Target: a shortest interatomic distance of 2.84 Å for Ti (hcp), tolerance 0.01 Å. Variable: isotropic strain. Calculations: r2SCAN in the unnamed plane-wave code. Calculations can be carried out for -1.02, 0, +2.37, +4.31 and +4.84 % only, and at no other setting.

The search starts at 0 %, which gives 2.87 Å. Stretching the lattice lengthens the bonds. With the value too high, this points to -1.02 % as the next setting. Result: 2.84 Å. The target of 2.84 Å is met within tolerance, and the search stops here.